Among 8 crystals of three elements, we look for one whose effective electron mass is 1.870 mₑ, to within 0.030 mₑ. Each candidate is calculated in turn with GLLB-SC, using GPAW. All crystal structures were first relaxed with a different method, namely PBEsol, and then used in these calculations.

The following table gives, for each candidate, the band gap obtained in earlier calculations.

```
candidate  structure  band gap (eV)
K3IO           Pm-3m          4.414
BPC2          P222_1          1.157
Ga2AsP          P3m1          1.594
MgSnN2         I-42d          2.443
HfTiO4        Pmc2_1          5.056
BaTeSe          Fmmm          1.135
Ti3GeO8         P2/m          3.562
Si2PbN4         Imma          1.109
```

Among crystals of three elements, a larger band gap has mostly gone together with a larger effective electron mass in earlier results, and the search makes use of this. The search starts with Ga2AsP. Its effective electron mass is 0.176 mₑ. The value falls short, so we pick HfTiO4, whose band gap is larger at 5.056 eV. It yields 1.864 mₑ. Its result lies within the tolerance of the target, so this is the crystal sought, found after two runs.